The question here is which of 16 crystals that contain niobium has a volume per atom of 17.4 Å³, within 0.3 Å³. We calculate the volume per atom one candidate at a time, with PBE+D3(BJ) in VASP 6.6.1.

The following table gives the mean atomic mass of each candidate, known before the search starts.

\begin{tabular}{lrr}
\hline
candidate & structure & mean atomic mass (u) \\
\hline
TaNbBr2N2 & P3m1 & 77 \\
NbWS4 & P-3m1 & 67 \\
NbWTe2SeS & P3m1 & 107 \\
NbWSe3S & P3m1 & 91 \\
Nb2Mo2Se5S3 & P3m1 & 72 \\
NbSbP2Br2 & P-6m2 & 73 \\
ScNbBr2N2 & Pmm2 & 54 \\
TaNbW2Se4S4 & P-6m2 & 90 \\
NbSbN2Cl2 & R3m & 52 \\
NbSn2Se6 & C2/m & 89 \\
HfNbSn2Se8 & Cm & 95 \\
NbGaSe2S2 & P2/m & 64 \\
Ta2NbTe4Se2 & Cm & 125 \\
Nb3WSeS7 & P3m1 & 64 \\
NbBi2SbF2 & P-6m2 & 112 \\
Nb2W2Se3S5 & P3m1 & 79 \\
\hline
\end{tabular}

Previous results for crystals that contain niobium show volume per atom mostly increasing with mean atomic mass, so the candidates are chosen with that in mind.

For Nb2W2Se3S5, the first candidate, we get 18.9 Å³.

That is too high, so we move to a crystal with a lower mean atomic mass: NbGaSe2S2, at 64 u. It gives 21.0 Å³.

For NbGaSe2S2, the value went the wrong way despite the rule of thumb. The mean atomic mass does not tell the whole story. We need to come down, so we try NbSbN2Cl2, whose mean atomic mass of 52 u is lower. The calculation gives 17.3 Å³.

This crystal meets the target within the tolerance. The search took three runs in total.